# Screening crystals of four elements for a target shear modulus

In this exercise we look among 10 crystals of four elements for one with a shear modulus of 72.97 GPa, within 6.00 GPa. The shear modulus is calculated for one candidate at a time with PBEsol in the unnamed plane-wave code.

From earlier calculations we know the volume per atom of each candidate, and these values are collected in the table that follows.

| candidate | volume per atom (Å³) |
|---|---|
| Zr4Ti4CuAg3 (I4mm) | 18.1 |
| TaAlCuAg (P4mm) | 14.9 |
| ZnCu2GeSe4 (I-4) | 21.4 |
| HfTa3CN3 (Pm-3m) | 10.8 |
| YSc3Al2N6 (C2/m) | 10.9 |
| LiGaSeS (I2_12_12_1) | 21.3 |
| Sr3Ti2RuO9 (P-3m1) | 11.8 |
| RuW2MoC4 (Pmm2) | 10.1 |
| Na2Ag2TeSe (P4mm) | 23.0 |
| Al3GaInN5 (R3m) | 11.6 |

We can guide the search with a trend seen in earlier results for crystals of four elements: where the volume per atom is larger, the shear modulus is mostly lower.

We start with ZnCu2GeSe4, whose shear modulus comes out as 29.49 GPa. Since we are below the target, the next candidate should have a smaller volume per atom. We choose Zr4Ti4CuAg3, whose volume per atom is 18.1 Å³, and get 42.72 GPa. From the last two results, a linear estimate gives a volume per atom of roughly 10.6 Å³. Among the candidates left, HfTa3CN3 is nearest with 10.8 Å³. The result is 172.12 GPa. A straight line through the last two results puts the target at a volume per atom of about 16.4 Å³. Of the candidates left, TaAlCuAg is closest, at 14.9 Å³. It gives 70.30 GPa. This matches the target of 72.97 GPa, so the search stops after four runs.